# Screening crystals that contain arsenic by minimum direct gap

Target: a minimum direct gap of 2.9 eV, tolerance 0.1 eV, among 11 crystals that contain arsenic. The calculations use HSE06@PBE in GPAW 26.7.0 and treat one candidate at a time. All structures were relaxed with rev-vdW-DF2 before these calculations. The following list shows the mean atomic mass, known for all candidates.

```
candidate,structure,mean atomic mass (u)
Ge2SbAsTe5,P3m1,109
BAs,zinc blende,43
As3H5O10,P-1,22
HgAsI2N,Amm2,109
AlB5As6,Pm,44
AsN,Cmc2_1,44
BAs,P3m1,43
B8AsN7,Fmm2,16
Pb2AsI,Amm2,154
LiAsO2,P4mm,28
Sn4AsClF4,Cm,66
```

Earlier results on crystals that contain arsenic guide the selection. Where the mean atomic mass is higher, the minimum direct gap is mostly smaller.

1. The first calculation treats Sn4AsClF4 and yields 1.0 eV.
2. The result stays under the target. The next candidate, B8AsN7, has a lower mean atomic mass (16 u) and gives 3.0 eV.

That is within the tolerance, so this crystal is the one sought. The search stops here.